Finding the share of Si replaced by Ge that gives W2MoSi6 (C222) a chosen volume per atom

We want to know at which share of Si replaced by Ge the volume per atom of W2MoSi6 (C222) comes to 14.89 Å³, allowing a deviation of 0.08 Å³. Calculations with PBEsol in Quantum ESPRESSO 7.5 give the answer. The runs can only be made at the following settings: 0, 33.3, 50, 83.3 and 100 %.

We start at 0 %. This gives 13.28 Å³.

The first run used a setting at one end of the range, and its value came out too low. Only settings on one side remain, so the next run uses 33.3 %. It gives 13.82 Å³.

A straight line through the last two runs reaches the target at about 99 %. The nearest available setting is 100 %, which gives 14.92 Å³.

This meets the tolerance, and the search finishes.

The table below lists all the runs described above, in the order in which they were carried out.

| share replaced (%) | volume per atom (Å³) |
|---|---|
| 0 | 13.28 |
| 33.3 | 13.82 |
| 100 | 14.92 |